# Selecting from crystals that contain gallium by band gap

Here we search 10 crystals that contain gallium for a band gap of 1.723 eV within 0.200 eV. We run HSE06@PBE calculations in GPAW, one candidate after the other. The structures used here had already been relaxed with another method, LDA. We do know one thing in advance: the mean atomic mass of each candidate, listed below.

| candidate | structure | mean atomic mass (u) |
|---|---|---|
| Ga2S3 | Imm2 | 47.13 |
| YAlGa2N4 | Pm | 38.92 |
| Al4GaInN6 | P3m1 | 31.38 |
| TaGaO4 | P3_121 | 52.44 |
| GaBSbAs | R3m | 69.30 |
| AlGa3Sb4 | Pc | 90.40 |
| GaIn3N4 | P6_3mc | 58.78 |
| Al2GaInO6 | R3 | 33.45 |
| Al2GaInSe6 | R3 | 71.23 |
| AlGaInAs3 | Cm | 72.72 |

We can use what is known about crystals that contain gallium. In earlier results, those with a higher mean atomic mass mostly had a smaller band gap, and we choose the next candidate accordingly.

We start with GaBSbAs. Its band gap is 1.145 eV. To bring the result up, we pick a crystal with a lower mean atomic mass, namely TaGaO4 at 52.44 u. The calculation gives 6.431 eV. That is too high, so we turn to a crystal with a higher mean atomic mass: GaIn3N4, with 58.78 u. It gives 1.163 eV. After three runs, the search ends without a match. The results so far, together with the rule that guided the search, place the wanted crystal at a mean atomic mass between 52.44 u and 58.78 u, but none of the untried candidates falls in that range. The closest result was that of GaIn3N4, at 1.163 eV.